Adjustment of pressure to reach a specified density for SnGeSiC (Pmm2)

The pressure required for the density of SnGeSiC (Pmm2) to reach 6.13 g/cm³, within a tolerance of 0.05 g/cm³, is located by a series of PET-OMat-S runs in UPET 0.3.1. No settings other than 0, 5, 10 and 20 GPa were available for the calculations.

At 0 GPa, a value of 5.10 g/cm³ is obtained. The current value was too low. Given that pressure raises the density, a run at 10 GPa was carried out, and 5.68 g/cm³ was found.

A straight line through the last two runs reaches the target at about 17.8 GPa. The nearest available setting, 20 GPa, gives 6.11 g/cm³. The target of 6.13 g/cm³ is thus met within the tolerance, and no further runs were required.